**Selection among crystals of the Cu3Au type by elastic constant C44**

The target is an elastic constant C44 of 37 GPa, within 4 GPa. The candidates are 12 crystals of the Cu3Au type. One candidate at a time is calculated with PET-OMAD-S in UPET.

Earlier calculations provide the volume per atom for all candidates. The table gives them.

```
candidate  volume per atom (Å³)
Ni3Ge                      10.9
Ag3Bi                      19.6
Pd3Sn                      15.7
CdAu3                      17.5
AgAu3                      16.8
Zn3Sb                      18.0
LiPd3                      13.9
YIn3                       23.8
InPd3                      15.6
Au3As                      17.4
Ti3Hg                      16.9
NiW3                       14.4
```

The choice of candidate follows a rule for crystals of the Cu3Au type. In earlier results, a larger volume per atom mostly came with a lower elastic constant C44.

For Au3As, the first candidate, the elastic constant C44 is 10 GPa.

The target is higher. Hence InPd3 is tried, whose volume per atom is smaller at 15.6 Å³. Its value is 70 GPa.

The last two results, joined by a straight line, suggest a volume per atom of about 16.6 Å³. Among those left, AgAu3 (16.8 Å³) is closest, and it gives 35 GPa.

The crystal matches the target within the tolerance. No further candidates are needed.